Determination of the biaxial strain in its plane that sets the work function of TiSe2 (single layer)

Target: a work function of 5.394 eV for TiSe2 (single layer), within 0.006 eV. Variable: biaxial strain in its plane. Method: PBEsol in Quantum ESPRESSO 7.5. Only the settings -3, -1.5, 0, +1.5 and +3 % are accessible to the calculations.

The search starts at 0 %, which gives 5.339 eV. Since the value is too low and its dependence on the setting is not yet known, a second run is made at +3 %. It gives 5.407 eV. With the target bracketed by 0 % and +3 %, the setting +1.5 % is tried next and gives 5.391 eV. This is within the tolerance of the target, and the search stops after three runs. Between the runs, the interpolated setting for exactly 5.394 eV is about +1.78 %.